# A search among crystals that contain hafnium for a given elastic constant C33

The target is an elastic constant C33 of 40.50 GPa, within 10.00 GPa. There are 12 crystals that contain hafnium to choose from. Each is calculated in turn with SevenNet-0+D3(BJ) in SevenNet 0.13.0. Earlier calculations report the mean nearest-neighbour distance for all candidates. The values are collected in the following table.

```
candidate	structure	mean nearest-neighbour distance (Å)
HfCdO3	R3c	2.094
Y4HfGe3O14	R-3m	2.000
HfPtSnSe6	P3m1	2.639
ZrHf2SnS8	I-42m	2.516
Ba3ZrHf2O9	P-3m1	2.265
Mg2HfSiO6	R3	1.887
Y4HfSi3O14	R-3m	1.918
ZrHfGe2O8	I-4m2	1.820
ZrHfGe2O8	I-4	1.848
Y4Zr3HfO14	R-3m	2.137
HfSe2	CdI2 type	2.670
HfSeS	P3m1	2.580
```

Among crystals that contain hafnium, a larger mean nearest-neighbour distance mostly goes with a lower elastic constant C33. This follows from earlier results and guides the search.

For Ba3ZrHf2O9, the first candidate, the calculated elastic constant C33 is 283.82 GPa. The value exceeds the target. HfPtSnSe6, whose mean nearest-neighbour distance is larger at 2.639 Å, is calculated next. It gives 32.22 GPa. The value fits the target within the tolerance. The search ends after two runs.